The task: find one of 12 crystals of three elements whose mean nearest-neighbour distance is 1.9468 Å, within 0.0400 Å. We calculate candidates one by one with PBEsol in VASP 6.6.1. The table gives the known mean atomic mass of each candidate.

```
candidate  structure  mean atomic mass (u)
KNa2Sb       Heusler                    52
Ti4Cu3O12       Im-3                    30
TaAu3S4        P-43m                   113
Hf4CN2        I4/mmm                   108
LaAlSe3     P6_3/mmc                    81
Sr2Mn2O5        Pbam                    41
ScAlN2          Pmm2                    25
Lu2BiAs         R-3m                   158
Ru3WGe4           R3                    97
GaCo2Re      Heusler                    93
Si4SnC5        I-4m2                    29
LaOF            R-3m                    58
```

The choice follows a trend from earlier results for crystals of three elements: a higher mean atomic mass mostly comes with a larger mean nearest-neighbour distance.

Candidate one is Hf4CN2. The calculation gives 2.2236 Å. The result lies above the target. The next candidate needs a lower mean atomic mass. We take GaCo2Re (93 u) and get 2.5140 Å. The result for GaCo2Re moves away from the target. This goes against the rule of thumb. So the mean atomic mass is not all that counts. The search goes on. We need a lower value, so we move to a lower mean atomic mass. Sr2Mn2O5 has 41 u and gives 2.0533 Å. A straight line through the last two results puts the target at a mean atomic mass of about 29 u. Si4SnC5 comes nearest among those left, with 29 u. It gives 1.9241 Å. This crystal meets the target. No further calculation is needed.